The aim is to find the biaxial strain in the (100) plane at which SiSn (Pmma) has a density of 4.525 g/cm³, to within 0.009 g/cm³. Calculations were carried out with GFN1-xTB in tblite. The setting may take the values -3.6, -2.4, -1.2 and 0 % and no others.

The first run, at -1.2 %, gives 4.591 g/cm³. The result up to this point is too high. Given that stretching a crystal usually lowers its density, the setting 0 % is taken next, and it gives 4.530 g/cm³. With 4.530 g/cm³ at 0 %, the target of 4.525 g/cm³ is met after two runs.